To find the strain along [001] under uniaxial stress at which the volume per atom of HfO2 (Pca2_1) comes to 10.99 Å³ (within 0.01 Å³), I ran r2SCAN calculations in the unnamed code. Settings other than -2.25, -1.5, -0.75 and 0 % could not be run, so only those values are covered.

Starting at 0 %, the result is 11.13 Å³. Given that stretching a crystal usually gives it more volume and that the result is too high, -1.5 % is next. That run returned 11.03 Å³.

The last two results, joined by a straight line, hit the target at roughly -2.10 %. So next is -2.25 %, giving 10.99 Å³. That is within tolerance of the target, so the search stops here.